Which of 10 crystals of space group P4/mbm has a volume per atom of 10.58 Å³, within 0.60 Å³? We calculate the volume per atom one candidate at a time with PBE in VASP.

The following table collects the mean atomic mass, which is known in advance for all candidates.

\begin{tabular}{lr}
\hline
candidate & mean atomic mass (u) \\
\hline
Nb2VRu5B2 & 76.4 \\
Hf2GaCo2 & 108.9 \\
ErIn2Ni9 & 77.1 \\
NbV2Ge2 & 68.0 \\
DyFe4Ni5Au2 & 89.4 \\
Sc3Fe5C2 & 43.8 \\
KSrI3 & 101.5 \\
Zr9Ni2P4 & 70.8 \\
Nb2NiC2 & 53.7 \\
La3Si2 & 94.6 \\
\hline
\end{tabular}

Among crystals of space group P4/mbm, a higher mean atomic mass has mostly gone with a larger volume per atom in earlier results, which helped direct the search.

The search starts with La3Si2, for which the volume per atom is 27.92 Å³. To bring the result down, we choose a crystal with a lower mean atomic mass, NbV2Ge2 at 68.0 u, which gives 15.18 Å³. Following a linear estimate of about 58.4 u for the mean atomic mass, we choose Nb2NiC2, the closest remaining candidate at 53.7 u, and obtain 10.82 Å³. Its value matches the target of 10.58 Å³ within the tolerance, so this crystal is the one the search was looking for.